# Tuning the density of BaZrO3 (cubic perovskite) through the strain along [001] under uniaxial stress

To find the strain along [001] under uniaxial stress that brings the density of BaZrO3 (cubic perovskite) to 6.115 g/cm³ within 0.004 g/cm³, a series of r2SCAN calculations was run in VASP. Calculations are, however, available only at 0, +0.75, +1.5 and +2.25 %, so the answer must be drawn from these settings alone.

The calculation at 0 % returns 6.171 g/cm³. +1.5 % is the setting taken next. The reasoning is straightforward: the value is at present too high, and stretching a crystal usually lowers its density. At +1.5 % the calculation gives 6.117 g/cm³. This agrees with the target of 6.115 g/cm³ to within the tolerance, and the search ends after two runs.